## Matching a target volume per atom within crystals that contain arsenic

Which of 10 crystals that contain arsenic has a volume per atom of 9.51 Å³, within 0.50 Å³? Runs with revPBE in GPAW 26.7.0 test one candidate at a time. Each candidate's mean atomic mass is already available:

```
candidate,structure,mean atomic mass (u)
B6AsP2N3,P31m,20
LiBeAs,P6_3/mmc,30
NbAs,rock salt,84
Al2AsP,R-3m,40
Al2GaAsP2,Imm2,43
AlAs,wurtzite,51
GaAs,zinc blende,72
Ga3As2P,P6_3mc,65
ZrAs,zinc blende,83
AlBiAsP,Pmm2,85
```

For crystals that contain arsenic, earlier results link mean atomic mass and volume per atom. A higher mean atomic mass mostly comes with a larger volume per atom. The choice below follows this.

AlBiAsP is calculated first. The volume per atom is 28.62 Å³. Too high. So the next candidate has a lower mean atomic mass. This is B6AsP2N3, at 20 u. Result: 9.31 Å³. This crystal is the one sought. The search ends.